In this exercise I search 15 crystals of four elements for an effective electron mass of 0.30 mₑ, within 0.03 mₑ, calculating one candidate at a time with rSCAN in VASP. The crystal structures come from an earlier relaxation with LDA. The table below lists the band gap of each candidate, taken from earlier calculations.

| candidate | band gap (eV) |
|---|---|
| MgZn3HgS5 (R3m) | 1.553 |
| Sr4SiIBr3 (P-43m) | 0.455 |
| Li5AlTeN2 (P4/mmm) | 0.815 |
| Ge2SnTe2Se (P3m1) | 0.347 |
| Mg2SiGeN4 (Pc) | 4.163 |
| Al3GaIn2N6 (P3m1) | 2.608 |
| MgZn3PbS5 (R3m) | 0.979 |
| Li5InTeN2 (P4/mmm) | 0.834 |
| Sc2Al3GaN6 (P3m1) | 1.445 |
| ZnCu2SiS4 (I-42m) | 1.825 |
| Y2Al3GaN6 (P3m1) | 1.001 |
| MgZn3CdS5 (R3m) | 2.345 |
| La2ScAlO6 (P4/mmm) | 3.413 |
| BaZr2PbO6 (Pmm2) | 3.964 |
| La2SnPbO6 (R3) | 2.991 |

Among crystals of four elements, earlier results show that a larger band gap mostly comes with a larger effective electron mass. So I use the band gap to decide which candidate to try.

My first calculation is for La2SnPbO6, which gives 1.66 mₑ.

The result is above the target. I therefore choose Sr4SiIBr3, with a smaller band gap of 0.455 eV, and get 0.18 mₑ.

By a straight line through the two latest results, the target should lie at a band gap near 0.661 eV. The remaining crystal closest to this is Li5AlTeN2 (0.815 eV). Its result is 0.27 mₑ.

This is the crystal I was after, which ends the search.